The question addressed is which biaxial strain in the (0001) plane brings the in-plane stress of Au3Pt2 (R-3m) to 5.5 GPa, within 0.6 GPa. Answers are obtained from HSE06 calculations carried out in the unnamed plane-wave code. Calculations are available only at the following settings: -2, -1, +1 and +2 %.

The search begins at +1 %, where the result is 3.0 GPa. So far the value is too low. It is known that more stretching needs more tensile stress. The search therefore moves to +2 %, and the result is 5.3 GPa. This is within the tolerance around the target, and no further runs are needed. The search required two runs in total.